The target is a bulk modulus of 30.71 GPa, with a tolerance of 2.00 GPa, among 13 crystals that contain strontium. Each candidate is calculated separately with PBEsol in Quantum ESPRESSO.

The mean nearest-neighbour distance of each candidate is already known from earlier calculations:

```
candidate          structure  mean nearest-neighbour distance (Å)
SrClF                 P4/nmm                                 2.67
BaSr3                  Fm-3m                                 4.10
SrWO4                 I4_1/a                                 1.92
SrPb3Te4               Pm-3m                                 3.24
SrH2                    Pnma                                 2.45
SrCaBrN                 P2/m                                 2.65
SrTl               CsCl type                                 3.48
NaSrAs          half-Heusler                                 3.09
SrCa3Se4               Pm-3m                                 2.98
SrGaSiH                 P3m1                                 2.10
SrAl2            cubic Laves                                 3.06
SrHfS3      cubic perovskite                                 2.67
BaSrZrTiO6             F-43m                                 2.15
```

In earlier results for crystals that contain strontium, the mean nearest-neighbour distance and the bulk modulus mostly move in opposite directions. A larger mean nearest-neighbour distance therefore points to a lower bulk modulus, and that guides the choice. Starting with SrWO4, the calculated bulk modulus is 72.48 GPa. To bring the value down, the next candidate has a larger mean nearest-neighbour distance: SrCaBrN (2.65 Å). The result is 54.42 GPa. From the last two results, the linear estimate is a mean nearest-neighbour distance of about 3.61 Å. Among those left, SrTl is nearest with 3.48 Å. It gives 30.46 GPa. This is close enough to 30.71 GPa, and the search ends here after three runs.